The question in this section is which of 8 crystals that contain strontium has a bulk modulus of 181.0 GPa, to within 5.0 GPa. The bulk modulus was calculated one candidate at a time with PBEsol in the unnamed plane-wave code. Earlier calculations give the formation energy for every candidate, as shown in the following table.

| candidate | formation energy (eV/atom) |
|---|---|
| Sr2Ca4GeSnO2 (Cmmm) | -1.60 |
| Sr2HfTaO6 (P4/mmm) | -3.15 |
| SrCu2N2 (P2/m) | 0.15 |
| SrMnSeO6 (P312) | -1.72 |
| SrCaCd4P4 (C2/m) | -0.60 |
| SrB2C2 (I4/mcm) | -0.31 |
| SrTiO3 (cubic perovskite) | -3.26 |
| SrZrTi2O6 (P4/mmm) | -2.88 |

Earlier results for crystals that contain strontium show that those with a higher formation energy mostly have a lower bulk modulus, and this was used to guide the choice of candidates. The search started with SrCaCd4P4, giving a bulk modulus of 61.8 GPa. As this is too low, a crystal with a lower formation energy was needed, and SrTiO3, at -3.26 eV/atom, gives 186.1 GPa. The last two results give a linear estimate of about -3.15 eV/atom for the formation energy. Among those left, Sr2HfTaO6 comes nearest at -3.15 eV/atom, and its result is 183.7 GPa. This lies close enough to the target of 181.0 GPa, so the search ended with this crystal after three runs.